Using PBE0 in VASP 6.6.1, we calculate the minimum direct gap of 11 crystals of space group R3c one by one until a value of 3.12 eV, within 0.09 eV, is found. The crystal structures had been relaxed with PBEsol before these calculations.

For each candidate, the mean atomic mass is available in advance, as listed below.

| candidate | mean atomic mass (u) |
|---|---|
| GaInO3 | 47 |
| ScInO3 | 42 |
| CdTiO3 | 42 |
| Au3AsS3 | 109 |
| ScAlO3 | 24 |
| Na3AsS3 | 34 |
| TiZnO3 | 32 |
| Li3BiTe3 | 88 |
| Li3BiS3 | 47 |
| Cu3AsS3 | 52 |
| Li3BiSe3 | 67 |

Among crystals of space group R3c, a higher mean atomic mass mostly goes with a smaller minimum direct gap, according to earlier results. The search uses this trend.

As the first candidate, Na3AsS3 has a minimum direct gap of 4.01 eV. To lower the result, we select GaInO3, with a higher mean atomic mass of 47 u. Its value is 4.19 eV. Contrary to the rule of thumb, GaInO3 moved the result away from the target. The mean atomic mass thus does not determine the outcome alone, and the search goes on. Being above the target, the result calls for a higher mean atomic mass. The next candidate, Li3BiSe3 at 67 u, gives 3.92 eV. Since the result exceeds the target, the next candidate has a higher mean atomic mass. This is Li3BiTe3 (88 u), which gives 3.20 eV. The search is thus complete after four runs, with this crystal as the result.